Searching crystals of space group P4/m for a target shear modulus

The aim is to find, among 11 crystals of space group P4/m, one with a shear modulus of 88.33 GPa, within a tolerance of 3.00 GPa. The calculations use SevenNet-l3i5 in SevenNet and are done one candidate at a time.

We already have the volume per atom of every candidate from earlier calculations. These values are:

| candidate | volume per atom (Å³) |
|---|---|
| Sr2HfSnO6 | 13.9 |
| Li2NbBiO6 | 12.6 |
| Li2TaSbO6 | 11.5 |
| Li2TaPO6 | 9.7 |
| Cs2GeSnI6 | 46.1 |
| Cr4FeCoB4 | 8.9 |
| Li2NbVO6 | 10.9 |
| Fe2CoNi2 | 11.1 |
| MnFeW4B4 | 10.6 |
| MnCr4FeB4 | 8.9 |
| Na2TaNbO6 | 12.4 |

In earlier results for crystals of space group P4/m, the shear modulus was mostly lower when the volume per atom was larger. The next candidate is chosen with this in mind.

We start with Cr4FeCoB4. Its shear modulus is 131.53 GPa. Since the result exceeds the target, the next choice is Sr2HfSnO6, whose volume per atom of 13.9 Å³ is larger. It yields 89.67 GPa. This crystal meets the target of 88.33 GPa, and the search stops after two runs.